Search over pressure for the density of ReW2MoS8 (P-6m2)

The question is which pressure brings the density of ReW2MoS8 (P-6m2) to 7.119 g/cm³, within 0.010 g/cm³. It is answered with rev-vdW-DF2 in CP2K. The data set covers 0, 0.5, 1, 1.5 and 2 GPa and no other settings.

First run: at 0 GPa, 7.046 g/cm³. The value so far is too low. Since pressure raises the density, the next run uses 1 GPa. It gives 7.179 g/cm³. Drawing a straight line through the last two results puts the target near 0.55 GPa. The closest setting we can use is 0.5 GPa. The result is 7.116 g/cm³. This is close enough to 7.119 g/cm³. The search is complete.